Search over strain along [100] under uniaxial stress for a set minimum direct gap of TaNbO5 (Pm)

The question is which strain along [100] under uniaxial stress brings the minimum direct gap of TaNbO5 (Pm) to 2.64 eV, within 0.01 eV. Calculations with PBEsol in GPAW answer it. Runs are possible only at -1, 0, +1 and +2 %.

Run one is at +1 %. It gives 2.51 eV. That is too low. The direction is not yet clear, so a second run follows at 0 %. It gives 2.43 eV.

A straight line through the last two results points to roughly +2.6 %. The next run uses +2 %, the nearest setting. It yields 2.64 eV. This is close enough to 2.64 eV. The search is complete.